Search for the biaxial strain in the (110) plane that brings the in-plane stress of Si (diamond) to 2.95 GPa, within 0.30 GPa. The values are calculated with PBE in VASP 6.6.1. The set of possible settings is fixed. It consists of -1.5, -0.75, +0.75 and +1.5 %.

A first calculation at -0.75 % yields -1.54 GPa. Because more stretching needs more tensile stress and the current value is too low, the next setting to try is +0.75 %. This yields 1.49 GPa.

The last two runs define a straight line. It hits the target near +1.47 %. The run at +1.5 %, the nearest setting, gives 2.93 GPa. That meets the tolerance, and the search stops after three runs.